# Target electronic permittivity of GaAlN2 (P3m1): scan over biaxial strain in the (11-20) plane

Calculations with PBE in VASP 6.6.1 were run for GaAlN2 (P3m1) to find the biaxial strain in the (11-20) plane giving an electronic permittivity of 5.133, within 0.008. Only the settings -1.5, -0.75, 0, +0.75 and +1.5 % were accessible to the calculations.

The first run, at 0 %, gave 5.158. This came out too high, but one run alone did not show the direction, so a second run followed at -0.75 %, giving 5.120. We found no available setting that gave 5.133 within the tolerance. The target fell between the results of the adjacent settings -0.75 % and 0 %, with -0.75 % the closer at 5.120. A linear estimate put the crossing near -0.49 %.